We sought the thickness of a hydrogen-capped film with (10-10) faces at which the ionisation energy of SiC (wurtzite) reaches 5.077 eV, within 0.006 eV. The ionisation energy was calculated with PBE+rVV10L in VASP. We took the structures from earlier relaxations with PBE. Only 5.4, 8, 10.7 and 13.4 Å are available as settings for the runs.

The first run, at 10.7 Å, gives 4.969 eV. The value falls short of the target. A second run at 8 Å gives 5.001 eV. The target was not yet reached, so we went on to 5.4 Å. It gives 5.080 eV. This lies within the tolerance, which ends the search after three runs.